### Identification of a crystal with the required mean nearest-neighbour distance among crystals that contain oxygen

Which of 12 crystals that contain oxygen has a mean nearest-neighbour distance of 2.07 Å, within 0.02 Å? Candidates are calculated one after another with r2SCANh in VASP. The following table gives the mean atomic mass of each candidate, known in advance.

```
candidate,structure,mean atomic mass (u)
Sr2NbAlO6,Fm-3m,39
SrO,CsCl type,52
HfZnO3,R-3,58
Mg2NbAlO6,Fm-3m,26
CeO2,fluorite,57
CaSiO3,cubic perovskite,23
CeSnO4,P4/mmm,54
LuSiO,R-3m,73
TiZnO3,R-3,32
KNbO3,R3m,36
La2O3,P-3m1,65
Ca2NbAlO6,Fm-3m,30
```

Among crystals that contain oxygen, a higher mean atomic mass has mostly been found together with a larger mean nearest-neighbour distance in earlier calculations, and the search is guided accordingly.

1. First, CeO2 is calculated. Its mean nearest-neighbour distance is 2.34 Å.
2. This is too high, so a crystal with a lower mean atomic mass is taken next: KNbO3, with 36 u. It gives 2.06 Å.

With two runs made in total, this crystal is identified as the one sought.